Which pressure gives Ge (diamond) the volume per atom I want

To find the pressure at which the volume per atom of Ge (diamond) comes to 22.54 Å³, give or take 0.03 Å³, I did a series of Tersoff runs in LAMMPS. I have 0, 0.5, 1 and 2 GPa to choose from when setting up runs, and nothing in between.

At 2 GPa the result is 22.07 Å³. The result so far is too low. Since pressure lowers the volume per atom, I moved to 0.5 GPa, which gives 22.48 Å³.

Still short of the target in the same direction. At 0 GPa the result is 22.63 Å³. No available setting hits the target. The results for 0 GPa and 0.5 GPa bracket 22.54 Å³, yet both miss the tolerance. I note 0.5 GPa as the closest, at 22.48 Å³, and a linear interpolation puts the target at roughly 0.30 GPa.

Here are all the runs described above, in the order I made them.

| pressure (GPa) | volume per atom (Å³) |
|---|---|
| 2 | 22.07 |
| 0.5 | 22.48 |
| 0 | 22.63 |